### Adjustment of pressure to reach a set lattice parameter a for GeSn4Te3S2 (I4mm)

The aim was to find the pressure at which the lattice parameter a of GeSn4Te3S2 (I4mm) reached 4.301 Å, within 0.002 Å. This was determined by calculations with SevenNet-l3i5 in SevenNet. Calculations could be carried out only at 0, 0.5, 1 and 1.5 GPa.

The first run, at 0 GPa, gave 4.329 Å. It was known that pressure usually shortens the lattice parameters. As the value was too high, 1 GPa was chosen next, and it gave 4.302 Å. This was within the tolerance, and the search ended.